Finding the biaxial strain in the (001) plane that gives V3Se4 (C2/m) a chosen volume per atom

For V3Se4 (C2/m), what biaxial strain in the (001) plane gives a volume per atom of 17.4 Å³ within 0.1 Å³? Calculations with PBEsol, done in GPAW, will tell us. Runs were not possible at arbitrary settings. We could use -1, 0, +1 and +2 % and no others.

At +2 %, the starting point, the calculation yields 17.7 Å³. The result so far is too high. Since stretching a crystal usually gives it more volume, the next setting should lie on the side that corrects this, so we ran 0 %, which gave 17.1 Å³. The last two runs define a straight line, and it meets the target at about +1.0 %. Since +1 % is the nearest setting we can use, we run there and find 17.4 Å³. This meets the target within the tolerance, and the search stops here. All together, three runs were made.